At which biaxial strain in the (100) plane does the mean nearest-neighbour distance of RbVMnO6 (Imma) reach 1.9340 Å, within 0.0008 Å? We answered this with calculations using LDA in the unnamed code. The available runs are restricted to 0, +0.75, +1.5 and +2.25 %, and intermediate settings were not computed.

A first calculation at 0 % yields 1.9230 Å. So far the result is too low. Because stretching a crystal usually moves its atoms apart, the search continued with +0.75 % and obtained 1.9288 Å. A linear estimate from the last two runs points to about +1.42 %. We used +1.5 %, as near to this as possible, and found 1.9339 Å. With this the target of 1.9340 Å is met within the tolerance, and the search is complete.